Task: among 13 crystals of space group P3m1, locate one whose basal-plane phonon-limited hole mobility at 300 K lies within 20.00 cm²/(V s) of 170.56 cm²/(V s). Each candidate gets its own PBEsol calculation in Quantum ESPRESSO. For the mobility, the bands were fitted to HSE06 in VASP, and the electron–phonon couplings come from a GGA in Quantum ESPRESSO.

Earlier calculations give the effective hole mass for each candidate, listed in the table below.

| candidate | hole mass (mₑ) |
|---|---|
| AlB2PN2 | 0.372 |
| Al2GaN3 | 0.715 |
| Ga3AsP2 | 0.163 |
| ZnBeS2 | 0.548 |
| ZnSiN2 | 0.638 |
| ScAlGaN3 | 0.682 |
| SrAlGeH | 0.583 |
| Al3AsP2 | 0.304 |
| YScAlN3 | 1.990 |
| Zn2SeS | 0.336 |
| SrGaGeH | 0.192 |
| B3SbAs2 | 0.238 |
| ScInN2 | 0.403 |

Earlier results for crystals of space group P3m1 show that those with a larger effective hole mass mostly have a lower basal-plane phonon-limited hole mobility at 300 K. This guides the choice of candidates.

ScInN2 goes first, with a basal-plane phonon-limited hole mobility at 300 K of 24.82 cm²/(V s).

We need a higher value and turn to Zn2SeS, with a smaller effective hole mass of 0.336 mₑ. It returns 100.84 cm²/(V s).

Below target, so a smaller effective hole mass is next: B3SbAs2 (0.238 mₑ) gives 3679.99 cm²/(V s).

We need a lower value and turn to Al3AsP2, with a larger effective hole mass of 0.304 mₑ. It returns 210.15 cm²/(V s).

The search ends with no match after four runs. Judging by the results and the guiding rule, the wanted effective hole mass lies between 0.304 mₑ and 0.336 mₑ, but the untried candidates offer nothing there. The best result remains 210.15 cm²/(V s) for Al3AsP2.